Which of 10 crystals that contain titanium has a formation energy of −2.454 eV/atom, within 0.100 eV/atom? To answer this, we calculate the formation energy of one candidate after another with r2SCAN in VASP.

Earlier calculations provide the mean nearest-neighbour distance for every candidate. These values are collected below.

```
candidate,structure,mean nearest-neighbour distance (Å)
TiIrSi2,Pmc2_1,2.39
TiTa2C3,P-3m1,2.21
HfTi3Si4,Pm,2.50
Zr2HfTiS6O2,C2,2.21
Zr2HfTiNbN5,Imm2,2.20
SrTiO2,R3m,2.05
TiSnPb2O6,I4mm,2.09
La2TiFeO6,Amm2,1.94
Ba3SrTi2O8,Amm2,2.18
Ti3Al5,Pmmm,2.75
```

Among crystals that contain titanium, a larger mean nearest-neighbour distance has mostly gone together with a higher formation energy in earlier results. We use this tendency to choose among the candidates. Starting with Ti3Al5, we obtain −0.459 eV/atom. The result exceeds the target. We therefore turn to TiTa2C3, whose mean nearest-neighbour distance is smaller at 2.21 Å, and obtain −0.871 eV/atom. The value lies above the target, which points to a crystal with a smaller mean nearest-neighbour distance. For La2TiFeO6, with 1.94 Å, the result is −3.026 eV/atom. A linear estimate from the last two results places the target near a mean nearest-neighbour distance of 2.01 Å. The closest remaining candidate is SrTiO2, with 2.05 Å. It yields −2.426 eV/atom. This crystal is therefore the one sought, and the search ends here.